The question here is at which biaxial strain in the (0001) plane the maximum zone-centre phonon frequency without LO shift of Al2SeS (P-6m2) reaches 507.4 cm⁻¹, within 1.0 cm⁻¹. We answer it with PBE+D3(BJ) calculations in VASP. The calculations are restricted to the following settings: -3.6, -2.4, -1.2 and 0 %.

The initial setting is 0 %, and it gives 483.9 cm⁻¹. With the first run at the extreme setting and its value too low, there is no room to move outward. The search proceeds with −1.2 % and obtains 491.7 cm⁻¹.

From a straight line through the latest two values, the target falls at roughly −3.6 %. Running the nearest setting, −3.6 %, gives 508.1 cm⁻¹. The result is close enough to the target of 507.4 cm⁻¹, and the search stops after three runs.

The complete set of runs, in order of execution, is given in the table that follows.

| strain (%) | max. phonon at Γ, no LO shift (cm⁻¹) |
|---|---|
| 0 | 483.9 |
| −1.2 | 491.7 |
| −3.6 | 508.1 |